This section follows a search for the thickness of a film with (110) faces that gives K2O (antifluorite) a minimum direct gap of 1.42 eV, within 0.01 eV, the minimum direct gap being calculated with r2SCAN in the unnamed code. The calculations, however, can be carried out only at the settings 4.5, 6.7, 9 and 11.2 Å, and the answer must therefore be sought among these values.

The first run, at 11.2 Å, gives 1.51 eV.

The search began at an end of the available settings, where the result proved too high. With every remaining option on the opposite side, the natural next step was 6.7 Å, and it produced 1.42 eV. With this value inside the tolerance, the search comes to an end.